To locate the pressure that brings the minimum direct gap of Si2CO6 (C222) to 8.080 eV (tolerance 0.004 eV), we carried out a series of HSE06@PBE calculations with GPAW 26.7.0. The structures entering these calculations had been optimized with PBEsol. Calculations are available only at the following settings: 0, 2.5, 5 and 7.5 GPa.

The first run, at 5 GPa, gives 8.107 eV. This lies above the target. A second run at 0 GPa, needed to determine the direction of change, yields 8.036 eV.

From a linear estimate based on the last two runs, the target should be reached near 3.1 GPa. The run at 2.5 GPa, the nearest available setting, gives 8.079 eV. This lies within the tolerance of the target value, and the search therefore stops here.